SiC (zinc blende): setting the electron affinity by varying the thickness of a hydrogen-capped film with (110) faces

The aim is to find the thickness of a hydrogen-capped film with (110) faces that brings the electron affinity of SiC (zinc blende) to 3.453 eV, with a tolerance of 0.030 eV. Runs were done with LDA in Quantum ESPRESSO 7.5. The crystal structures had been relaxed beforehand with PBE, a different method from the one used here. Runs can only be performed at the following settings: 6.2, 9.3, 12.4 and 15.5 Å.

The first run, at 9.3 Å, gives 3.288 eV. Because the value lies below the target and the direction is unknown after one run, a run at 6.2 Å followed. It gives 2.942 eV. Since the last step went the wrong way, 15.5 Å was used next and gives 3.581 eV. Since the target falls between the values obtained at 9.3 Å and 15.5 Å, a run at 12.4 Å was made, giving 3.470 eV. The target of 3.453 eV is thus met within tolerance, and the search stops here.

The runs are summarized in the following table, in chronological order.

| thickness (Å) | electron affinity (eV) |
|---|---|
| 9.3 | 3.288 |
| 6.2 | 2.942 |
| 15.5 | 3.581 |
| 12.4 | 3.470 |